AgRu5WMo (Amm2): biaxial strain in the (001) plane needed for a chosen volume per atom

Goal: find the biaxial strain in the (001) plane at which the volume per atom of AgRu5WMo (Amm2) reaches 14.793 Å³, within 0.020 Å³. Calculations with r2SCAN in VASP 6.6.1 answer this. The settings open to us are limited to 0, +0.8, +1.6 and +2.4 %.

A first calculation at +1.6 % yields 14.653 Å³. Current result too low, and stretching a crystal usually gives it more volume, so the search moves to +2.4 %. Result: 14.796 Å³. Target reached within the tolerance after two runs, so no further runs are needed.